Using PET-OMAD-S in UPET 0.3.1, I looked for the strain along [111] under uniaxial stress that brings the density of GeC (zinc blende) to 5.806 g/cm³, to within 0.008 g/cm³. Keep in mind that we can run it at 0, +1.2, +2.4 and +3.6 %, and at no other setting.

Starting at 0 %, the result was 5.912 g/cm³. The value so far is too high. Since stretching a crystal usually lowers its density, the next setting belongs on the side that corrects this, so I tried +2.4 %, which gives 5.804 g/cm³.

This result is close enough to 5.806 g/cm³, so no further runs are needed. The search took two runs in total. Interpolating between the runs, exactly 5.806 g/cm³ would be reached at about +2.36 %.